**Finding the pressure that gives SnPbSeS (Amm2) a chosen density**

In this search, the setting that changes is the pressure, and the goal is a density of 6.7 g/cm³ for SnPbSeS (Amm2), within 0.1 g/cm³. All runs use r2SCAN in VASP. The calculations can only be carried out at a fixed set of settings, namely 0, 2, 4 and 6 GPa.

The search opens at 2 GPa, with a result of 7.1 g/cm³. The value so far is too high. Since pressure raises the density, the next setting to try is 0 GPa, on the side this points to. It gives 6.7 g/cm³. This is close enough to the target of 6.7 g/cm³, so the search stops after two runs.